The question is which of 10 crystals that contain thallium has a mean nearest-neighbour distance of 2.96 Å, within 0.03 Å. The mean nearest-neighbour distance is calculated with PET-OMat-S in UPET, one candidate after the other. Candidates and their known mean atomic mass:

```
candidate           mean atomic mass (u)
LaMgTlMoO6 (F-43m)                    56
Tl2BiSbS4 (C2/m)                     108
CaLaTlMoO6 (F-43m)                    58
GaTlFe2Co4 (R-3m)                     78
YTlGe (Cmcm)                         122
Tl2Pt (I4/mcm)                       201
VTlC2 (R3m)                           70
TlAuO2 (R-3m)                        108
Y3V3Tl2C2 (P-4m2)                     85
LiTl2Bi3Se6 (C2/m)                   126
```

Among crystals that contain thallium, a higher mean atomic mass mostly goes with a larger mean nearest-neighbour distance. Earlier results show this, and the search uses it.

1. The first candidate is VTlC2. Its mean nearest-neighbour distance comes out as 1.98 Å.
2. This falls short. The next candidate, Tl2Pt, has a higher mean atomic mass of 201 u. Its result is 2.95 Å.

This crystal is the match. The search took two runs.